At which biaxial strain in the (001) plane does the density of NiW (P4/mmm) reach 15.61 g/cm³, within 0.02 g/cm³? rSCAN calculations in VASP 6.6.1 answer this. Calculations are available only at the following settings: -1.6, -0.8, 0, +0.8 and +1.6 %.

At 0 %, the first run yields 15.54 g/cm³. The value so far is too low. Since stretching a crystal usually lowers its density, the next run uses −1.6 %, which gives 15.69 g/cm³. A straight line through the last two runs reaches the target at about −0.75 %. The nearest available setting, −0.8 %, gives 15.62 g/cm³. With this value inside the tolerance, the search is complete after three runs.